The question addressed here is at which share of Ni replaced by Pt the density of states near the Fermi level of Ni6Si5Ge (Pm) reaches 0.267 states/eV per atom, within 0.002 states/eV per atom, and calculations with the unnamed plane-wave code at the r2SCAN level are used to answer it. All crystals were first relaxed at the PBE level, and these structures were then used throughout. In practice this question can only be addressed at 0, 33.3, 66.7, 83.3 and 100 %, since these are the only settings at which runs are possible.

The opening run is made at 100 % and returns 0.175 states/eV per atom. A value that is too low at the very end of the range leaves only the settings on one side to be tried, and the search accordingly moved to 83.3 %, where the result was 0.215 states/eV per atom.

Drawing a straight line through the last two points suggests roughly 62 %, so the run is made at the nearest setting, 66.7 %, which yields 0.235 states/eV per atom. A straight line through the last two runs reaches the target at about 40 %, and the nearest available setting, 33.3 %, gives 0.268 states/eV per atom. The result is therefore close enough to the target, and the search concluded after four runs.